Which of 9 crystals of two elements has a mean nearest-neighbour distance of 2.65 Å, within 0.03 Å? We calculate the mean nearest-neighbour distance with revM06 in VASP 6.6.1, one candidate at a time. The table gives the known mean atomic mass of every candidate.

```
candidate     structure  mean atomic mass (u)
YN            rock salt                 51.46
Ca2C       antifluorite                 30.72
Ga2O3              R-3c                 37.49
Al2O3              R-3c                 20.39
HgSe           wurtzite                139.78
Mg2C       antifluorite                 20.21
HgTe           wurtzite                164.09
HgO            wurtzite                108.29
HgS            wurtzite                116.33
```

For crystals of two elements, earlier results suggest that the mean nearest-neighbour distance is mostly larger where the mean atomic mass is higher. We use this as a guide.

1. First, YN is calculated, with a result of 2.45 Å.
2. Since the result is below the target, the next candidate should have a higher mean atomic mass. We choose HgO (108.29 u), which gives 2.21 Å.
3. With HgO, the result moved the wrong way. The rule of thumb is only a rough guide, and the mean atomic mass is not all that matters. We carry on. Because the last result is too low, the next choice is HgTe, a crystal with a higher mean atomic mass (164.09 u). It gives 2.83 Å.
4. From a straight line through the two most recent results, the target corresponds to a mean atomic mass of about 147.89 u. The closest remaining crystal is HgSe (139.78 u), with a result of 2.67 Å.

The result is within the tolerance, so this is the crystal we were looking for.